This entry records a search for the share of Ge replaced by Si at which In2Ge2O7 (Fd-3m) has a band gap of 1.60 eV, to within 0.04 eV. All runs use PBE+D3(BJ) in VASP. The geometries were not relaxed in these calculations but taken from an earlier relaxation with PBE. It should be recorded that runs were possible at 0, 25, 50, 75 and 100 % and at no other settings.

At 100 %, the result was 1.81 eV. Because the first run was made at the extreme setting and its result was too high, the search can proceed in one direction only. The run at 50 % followed and gave 1.35 eV. The last two results, joined by a straight line, indicate roughly 77 %. At 75 %, the closest setting, the result was 1.59 eV. With 1.59 eV at 75 %, the target of 1.60 eV is met. The search is complete after three runs.